Sought: the share of Ge replaced by Si at which the lattice parameter b of Ge5Sn3 (Cm) reaches 4.1529 Å, within 0.0080 Å. This is answered by calculations with PET-MAD-S 1.6 in UPET. Runs can be performed at the following settings only: 0, 40, 60, 80 and 100 %.

At 0 %, the first result is 4.2500 Å. An extreme setting was used first and produced a result above the target. Only one side of the range is left to search. 40 % gave 4.1887 Å. The last two runs, joined by a straight line, point to about 63 %. At 60 %, the nearest available, 4.1525 Å is obtained. This result lies within the tolerance, so no further runs are needed. Total: three runs.